## ZnTe (zinc blende): the biaxial strain in the (111) plane required for a given band gap

What biaxial strain in the (111) plane brings the band gap of ZnTe (zinc blende) to 1.394 eV, within 0.002 eV? This was settled by calculations with PBE, using GPAW 26.7.0. Structural relaxation had been carried out beforehand with PBEsol. The settings at which runs are possible are limited to -0.5, 0, +0.5 and +1 %.

A first run was made at +0.5 % and gave 1.320 eV. Too low a value was obtained, and one run does not show which way to go. A second run at +1 % gave 1.252 eV.

By a linear estimate through the last two runs, about -0.04 % would be needed. At 0 %, the nearest setting available, 1.390 eV was obtained. This moved toward the target but not far enough, and the next run was made further on, at -0.5 %. It gave 1.399 eV. The target of 1.394 eV could not be met within the tolerance. It falls between the results for -0.5 % and 0 %, two neighbouring settings, and of these 0 % is closer, with 1.390 eV. Interpolating linearly between the two results places the target at about -0.22 %.